This search looks for the strain along [010] under uniaxial stress at which the density of states near the Fermi level of Fe2NiPt (P2/m) hits 0.97 states/eV per atom to within 0.01 states/eV per atom, using WC as implemented in SIESTA 5.4.2. Before these calculations, all structures had been relaxed with PBE. Runs are possible only at -1.5, 0, +1.5 and +3 %.

Starting point: 0 %, which gives 0.89 states/eV per atom.

That is too low, and a single run does not tell us which way to go, so we make a second run at +3 %. It gives 0.97 states/eV per atom. That is close enough to 0.97 states/eV per atom to count, so the search ends after two runs.